The task was to determine the share of Sb replaced by As that brings the shear modulus of Al3GaSb4 (P-43m) to 26.1 GPa within 0.7 GPa. I used PET-MAD-S 1.6 in UPET for this. As it stands, we can compute results at 0, 25, 50, 75 and 100 % and at no other settings.

The first run, at 25 %, gave 29.9 GPa.

The result is too high, but a single run cannot indicate the direction. A second run at 50 % gave 33.2 GPa.

This step went in the wrong direction, so I tried 0 % on the other side. The result was 26.4 GPa.

As this is within the tolerance, no further runs were needed. The search took three runs in total.